### Matching a desired maximum zone-centre phonon frequency without LO shift across crystals that contain molybdenum

Calculations with the unnamed plane-wave code at the LDA level are applied to 8 crystals that contain molybdenum, one at a time, to find a crystal whose maximum zone-centre phonon frequency without LO shift is 159.11 cm⁻¹ within 20.00 cm⁻¹. The mean atomic mass of every candidate is already known and is listed in the following table.

| candidate | structure | mean atomic mass (u) |
|---|---|---|
| WMo2 | P-3m1 | 125.2 |
| MoSe2 | P6_3/mmc | 84.6 |
| TiMoN2 | P4/mmm | 43.0 |
| MoSO6 | P42_12 | 28.0 |
| MoO2 | rutile | 42.6 |
| WMoSi4 | Cmmm | 65.4 |
| AlNi2Mo | Heusler | 60.1 |
| MoPb2 | P6_222 | 170.1 |

The choice of candidates was guided by earlier results for crystals that contain molybdenum, in which a higher mean atomic mass is mostly accompanied by a lower maximum zone-centre phonon frequency without LO shift. The first calculation, for WMo2, returns 243.01 cm⁻¹. Too high a result leads next to MoPb2, whose mean atomic mass of 170.1 u is higher, and the calculation gives 162.70 cm⁻¹. This value matches the target of 159.11 cm⁻¹ within the tolerance, so this crystal is the one sought.